I looked for the pressure that gives SrZrAl2O6 (R32) a lattice parameter c of 12.56 Å, allowing 0.02 Å either way. The calculations use PBEsol in GPAW 26.7.0. The available runs cover 0, 4, 8, 12 and 16 GPa and nothing in between.

At 0 GPa the result is 12.77 Å. With the value too high, I used what is known from physics: pressure usually shortens the lattice parameters. That pointed me to 8 GPa, and the run gave 12.56 Å. That is within the tolerance, so I ended the search here after two runs.